**Screening crystals of space group I-42m for a target band gap**

This entry searches 11 crystals of space group I-42m for a band gap of 1.5 eV within 0.2 eV, calculating one candidate at a time by r2SCAN-L in VASP.

Earlier calculations give the following values of volume per atom for the candidates.

```
candidate   volume per atom (Å³)
CdAg2GeTe4                  32.6
Li3PO4                       9.5
Ga2CdPbAs4                  26.5
Mg2ScCuS4                   21.6
Li3VO4                      10.4
Ga2CdGeAs4                  24.3
SrLaTi2O6                   12.1
Ga2CdSiAs4                  23.6
Zn2AlAgS4                   20.4
Li3NbO4                     11.2
CdCu2SnSe4                  24.9
```

Among crystals of space group I-42m, a larger volume per atom has mostly gone with a smaller band gap in earlier results. I let this guide which candidate to try.

For Ga2CdGeAs4, the first candidate, the result is 0.2 eV. That is too low, so I turn to a crystal with a smaller volume per atom: Mg2ScCuS4, whose volume per atom is 21.6 Å³. It gives 2.1 eV. A straight line through the last two results puts the target at a volume per atom of about 22.5 Å³. Of the candidates left, Ga2CdSiAs4 comes nearest with 23.6 Å³, and it gives 0.6 eV. The search ends without a match. From the results so far and the rule that guided the search, the wanted crystal should have a volume per atom between 21.6 Å³ and 23.6 Å³, but none of the untried candidates falls in that range. The closest result was that of Mg2ScCuS4, at 2.1 eV.